For Al8CuAg3 (C222), I searched for the biaxial strain in the (001) plane that sets its strain normal to the plane to 1.38 %, within 0.20 %, using PBE in GPAW 26.7.0. I could only run the calculations at -1.6, -0.8, +0.8 and +1.6 %, so the answer has to come from those settings.

I started at -0.8 % and got 0.80 %. So far the value was too low. It is well established that a crystal that is stretched in a plane usually gets thinner across it, so the next setting to try was -1.6 %, and it gave 1.44 %. This is within the tolerance, so the search is over. Between the runs, an interpolation puts the exact value of 1.38 % at roughly -1.525 %.